The question to be answered is at which strain along [100] under uniaxial stress the mean nearest-neighbour distance of TaNb2VC2 (Cm) reaches 2.1300 Å, within 0.0005 Å. It is answered by calculations with PBE in VASP. Only a limited set of settings is available for the calculations, namely 0, +1.2, +2.4 and +3.6 %.

At 0 %, the calculation yields 2.1207 Å. The next setting is fixed by the observation that stretching a crystal usually moves its atoms apart. As the present value is too low, the run is made at +2.4 %. It gives 2.1286 Å.

As the previous step was correct in direction but short of the target, the next run is made at +3.6 %, giving 2.1298 Å. Since this lies within the tolerance, no further run is needed.